Finding among crystals that contain gallium a crystal with a target volume per atom

The exercise asked which of 9 crystals that contain gallium had a volume per atom of 24.0 Å³, within 0.7 Å³. The volume per atom was calculated with PBE in VASP 6.6.1, one candidate at a time.

We already had the mean atomic mass for all candidates, as shown in the table.

| candidate | structure | mean atomic mass (u) |
|---|---|---|
| GaSb3 | P-6m2 | 108.75 |
| AlGa5N6 | P-3m1 | 38.30 |
| Ga2Cl3 | P-3m1 | 49.16 |
| Ga2GeSe3 | P-4m2 | 74.83 |
| GaSe4 | Im-3m | 77.12 |
| GaGe | CsCl type | 71.18 |
| Ga4SbN3 | I-42m | 55.33 |
| K2MgGaC6N6 | Fm-3m | 20.52 |
| GaN | zinc blende | 41.87 |

Among crystals that contain gallium, earlier results showed that the volume per atom was mostly larger where the mean atomic mass was higher. The search followed this trend. For the first candidate, GaSb3, the calculation gave 30.9 Å³. Being too high, the result led to the choice of GaSe4, a crystal with a lower mean atomic mass of 77.12 u, which yielded 24.0 Å³. This crystal met the target within the tolerance, and the search ended after two runs.